The goal is a mean nearest-neighbour distance of 1.5973 Å for SiGeC14 (Imm2), with a tolerance of 0.0007 Å, and the setting we vary is the biaxial strain in the (100) plane. Each run is a GFN1-xTB calculation in tblite. Runs exist for -0.75, 0, +0.75 and +1.5 %. Those are the only settings we can pick from.

Our first setting is +1.5 %, and it gives 1.6058 Å. The current value is too high. It is known that stretching a crystal usually moves its atoms apart. Following that, the next setting is +0.75 %, with a result of 1.6022 Å.

Using a straight line through the two latest runs, we'd expect the target at about -0.27 %. We run the nearest setting, 0 %, and get 1.5974 Å. That is within the tolerance, so the search ends here, after three runs.